# Finding a crystal with a chosen elastic constant C11 among crystals of four elements

We have 12 crystals of four elements and want one with an elastic constant C11 of 197 GPa, give or take 6 GPa. The elastic constant C11 is calculated with PET-OMAD-S, using UPET, for one crystal at a time. Earlier calculations provide the mean nearest-neighbour distance for all candidates, listed here.

| candidate | mean nearest-neighbour distance (Å) |
|---|---|
| Li6WSiSe8 (P-42m) | 2.3952 |
| NaSc2AgTe4 (P4/mmm) | 2.9159 |
| Al3AsPN (P3m1) | 2.1576 |
| GaInAs2N4 (P3m1) | 2.0066 |
| Ba2ScVN4 (P4mm) | 2.1352 |
| AlCdSbS4 (I-4) | 2.3621 |
| Ca4In4SbAs3 (R3m) | 2.8599 |
| Zn2Cd4Se3S3 (P3m1) | 2.4799 |
| Li2HfMoO6 (R3) | 1.9357 |
| GaInB2N4 (P3m1) | 1.6986 |
| Y6SiPbC2 (P4/mmm) | 2.5947 |
| Na2TiMoO6 (R3) | 1.9394 |

Earlier results for crystals of four elements suggest a trend: a larger mean nearest-neighbour distance usually comes with a lower elastic constant C11. The choice of candidates follows this trend.

1. The first candidate is GaInAs2N4, and its elastic constant C11 comes out as 164 GPa.
2. The result is below the target, so the next candidate should have a smaller mean nearest-neighbour distance. We take Li2HfMoO6, whose mean nearest-neighbour distance is 1.9357 Å, and get 192 GPa.

This crystal meets the target of 197 GPa within the tolerance, so it is the one we were looking for. The search took two runs.